This search concerns CdZnS2 (P-4m2): which share of S replaced by Se gives a lattice parameter a of 3.9767 Å, within 0.0100 Å? Each run is a PBEsol calculation in VASP. We can only run the calculations at 0, 25, 50, 75 and 100 %.

The search opens with a run at 0 %, which gives 3.9317 Å. The value from the first run, made at the extreme setting, is too low. With only one direction left, we take 50 % next. The result is 4.0282 Å. From the last two runs, a linear estimate points to 23 %. Rounding to the nearest available setting, we run at 25 % and obtain 3.9799 Å. That result is close enough to the target of 3.9767 Å, and we stop after three runs.